This workflow searches for the biaxial strain in the (0001) plane that brings the Fermi velocity of MoN (NiAs type) to 6.780 ×10⁵ m/s (tolerance 0.008 ×10⁵ m/s). Each run is an LDA (VWN) calculation in FLEUR. These calculations start from structures that had already been relaxed with PBE. The workflow supports runs at the following settings only: 0, +0.5, +1 and +1.5 %.

Starting at +0.5 % gives a value of 6.832 ×10⁵ m/s. This is too high, and one run does not show which way to go, so a second run is made at 0 %. It gives 6.871 ×10⁵ m/s.

A linear estimate from the last two results puts the target at roughly +1.17 %, so the next run is at +1 %. It gives 6.776 ×10⁵ m/s. With this value inside the tolerance, the workflow finishes.

The table below lists every run described above, in the order in which it was carried out.

```
strain (%)  mean Fermi velocity (×10⁵ m/s)
0.5                                  6.832
0                                    6.871
1                                    6.776
```